The aim is to find the biaxial strain in the (010) plane at which the band gap of ZnSiN2 (Pna2_1) reaches 3.448 eV, within 0.020 eV. Calculations with PBEsol in SIESTA are used to answer this. Calculations are available only at the settings 0, +0.8, +1.6 and +2.4 %.

The first run, at 0 %, gives 3.613 eV.

First run: extreme setting, value too high. Only the settings on one side remain, so +0.8 % comes next. Result: 3.549 eV.

A straight line through the last two runs reaches the target at about +2.06 %. The nearest available setting is +2.4 %, which gives 3.311 eV.

A linear estimate from the last two results places the target near +1.48 %. The closest setting that can be used is +1.6 %, and it yields 3.440 eV.

Since this value is within the tolerance of the target value, no further runs are needed.

The following table summarizes every run in the order in which it was performed.

| strain (%) | band gap (eV) |
|---|---|
| 0 | 3.613 |
| 0.8 | 3.549 |
| 2.4 | 3.311 |
| 1.6 | 3.440 |